Which strain along [100] under uniaxial stress brings the density of ZrHfTi2Si4Ge4 (C2) to 6.492 g/cm³? We accept results within 0.004 g/cm³. Each run is done with the chgnet package at the CHGNet 0.3.0 level. Only the settings -2.4, -1.2, 0, +1.2 and +2.4 % are available for runs.

We start at 0 %. The result is 6.444 g/cm³.

The last result is too low. The relevant physics is that stretching a crystal usually lowers its density. -2.4 % lies on the side this suggests. Its result is 6.493 g/cm³.

That is within the tolerance of the target. The search ends here.